### Adjusting biaxial strain in its plane to obtain a given mean nearest-neighbour distance for SnSeS (single layer)

Using Quantum ESPRESSO with PBEsol, I determine at which biaxial strain in its plane the mean nearest-neighbour distance of SnSeS (single layer) is 2.638 Å, to within 0.002 Å. The set of settings I can compute is fixed to 0, +1, +2 and +3 %, and no other setting can be checked.

The first run, at 0 %, gives 2.618 Å.

The last run left the value too low. Given that stretching a crystal usually moves its atoms apart, the next setting should be +2 %. With it I get 2.638 Å. This is within the tolerance, so I stop here.